Mean nearest-neighbour distance of Ba2TiSnO6 (P4/mmm) as a function of biaxial strain in the (100) plane

The aim is to find the biaxial strain in the (100) plane at which Ba2TiSnO6 (P4/mmm) has a mean nearest-neighbour distance of 2.1507 Å, within 0.0020 Å. Method: rigid-ion Morse in LAMMPS 22 Jul 2025. Runs are possible only at the following settings: -2.4, -1.6, -0.8 and 0 %.

The search starts at 0 %, with a result of 2.1725 Å. The value so far is too high. Since stretching a crystal usually moves its atoms apart, the next setting is −0.8 %. It gives 2.1615 Å. A straight line through the last two runs reaches the target at about −1.59 %. The nearest available setting is −1.6 %, which gives 2.1506 Å. The result lies within the tolerance, so no further run is needed.